Solving for the pressure at which TaNb2VO10 (Cm) reaches a target lattice parameter b

Task: find the pressure that brings the lattice parameter b of TaNb2VO10 (Cm) to 7.515 Å. The result may deviate by 0.010 Å. We compute with r2SCAN in VASP 6.6.1. Only the following settings can be computed: 0, 2, 4, 6 and 8 GPa.

A run at 8 GPa comes first. It returns 7.278 Å. The value so far is too low. We know that pressure usually shortens the lattice parameters. The next setting is therefore 6 GPa. It gives 7.369 Å. Draw a straight line through the last two points. It meets the target near 2.8 GPa. At 2 GPa, the closest setting, we get 7.470 Å. The linear estimate from the last two runs is about 0.2 GPa. We run the nearest setting, 0 GPa. The result is 7.509 Å. This matches the target of 7.515 Å within the tolerance. The search ends after four runs.